## Searching among sheets that contain iodine for a target minimum direct gap

Which of 11 sheets that contain iodine has a minimum direct gap of 2.339 eV, within 0.060 eV? To answer this, candidates are calculated one after another with PBE+D3(BJ) in GPAW. Earlier calculations provide the mean nearest-neighbour distance of each candidate, as listed below.

| candidate | form | mean nearest-neighbour distance (Å) |
|---|---|---|
| SrIF | 2 layers | 2.8135 |
| Cd2I3Cl | 2 layers | 2.8721 |
| SbI3 | single layer | 3.0354 |
| Sb2IBrO2 | single layer | 2.5842 |
| AlCuI4 | single layer | 2.7624 |
| AsI3 | 4 layers | 2.8695 |
| Tl2Pt4Bi3I3 | 2 layers | 2.7639 |
| BiIO | 2 layers | 2.6910 |
| Bi2PICl2 | single layer | 2.7434 |
| HgI2 | 2 layers | 2.8447 |
| BiSbI6 | 3 layers | 3.0429 |

The next candidate was chosen using a trend from earlier results for sheets that contain iodine: a larger mean nearest-neighbour distance mostly goes with a larger minimum direct gap.

1. Sb2IBrO2 is calculated first, with a result of 1.912 eV.
2. Because this is too low, we move to a larger mean nearest-neighbour distance and calculate BiIO, whose mean nearest-neighbour distance is 2.6910 Å. This gives 1.912 eV.
3. The value lies below the target. The next candidate, Bi2PICl2, has a larger mean nearest-neighbour distance of 2.7434 Å and gives 1.310 eV.
4. Bi2PICl2 moves the result away from the target instead of closer, so other factors besides the mean nearest-neighbour distance matter. The search goes on. Since the value is too low, the next candidate is Cd2I3Cl, with a larger mean nearest-neighbour distance of 2.8721 Å. Its result is 2.089 eV.
5. The result is below the target, so we choose a crystal with a larger mean nearest-neighbour distance, namely SbI3 (3.0354 Å). It gives 2.333 eV.

This crystal is therefore the one the search was looking for.